Screening crystals of space group Cm that contain phosphorus by their shear modulus

We search among 12 crystals of space group Cm that contain phosphorus for one whose shear modulus equals 22.46 GPa to within 2.00 GPa. Each candidate is calculated in turn, using PET-OMat-S in UPET.

Earlier calculations give the volume per atom of each candidate, and these values are listed in the table below.

```
candidate       volume per atom (Å³)
Cs4Sb3AsP2                      45.8
Al3Ga2InP6                      21.7
Al6Sb3AsP2                      25.8
Al3InB2P6                       18.2
InB5P6                          13.8
AlGa2In2As2P3                   24.0
In6PN5                          17.6
Ta2Nb2Sb3As4P                   19.9
Al5In3Bi2Sb4P2                  30.5
Al2Ga2InAs2P3                   22.9
Ga3In3As4P2                     25.7
Al2Sb6PN7                       17.0
```

Among crystals of space group Cm that contain phosphorus, a larger volume per atom has mostly gone together with a lower shear modulus in earlier results, and the search uses this to decide which candidate to try.

We start with InB5P6, for which the calculation gives 85.44 GPa. Because the last value is too high, the next candidate should have a larger volume per atom. Cs4Sb3AsP2, at 45.8 Å³, is chosen and yields 4.57 GPa. The result falls short of the target. We therefore choose Al6Sb3AsP2, with its smaller volume per atom of 25.8 Å³, and the calculation gives 32.21 GPa. The linear estimate based on the two most recent results is a volume per atom of about 32.9 Å³. Al5In3Bi2Sb4P2 comes closest among the remaining crystals, at 30.5 Å³, and gives 23.59 GPa. Because this result meets the target of 22.46 GPa within the tolerance, this crystal is the one the search was after.